### Finding the biaxial strain in the (001) plane that gives NaF (rock salt) the wanted strain normal to the plane

The question addressed here is at which biaxial strain in the (001) plane the strain normal to the plane of NaF (rock salt) reaches 0.569 %, within 0.070 %, and calculations with Quantum ESPRESSO at the PBEsol level are used to answer it. In practice this question can only be addressed at -1.6, -0.8, +0.8 and +1.6 %, since these are the only settings at which runs are possible.

Starting at +0.8 %, one obtains -0.336 %. The result so far was too low, and since a crystal that is stretched in a plane usually gets thinner across it, the next run used -1.6 %, which gave 0.705 %. Since the results at -1.6 % and +0.8 % bracket the target, -0.8 %, lying between them, is tried next and yields 0.347 %. No available setting satisfies the target of 0.569 %. The results for the adjacent settings -1.6 % and -0.8 % lie on either side of it without coming within the tolerance, and the nearer of them, -1.6 %, gives 0.705 %. Interpolating linearly between the two suggests that the target would be reached at about -1.30 %.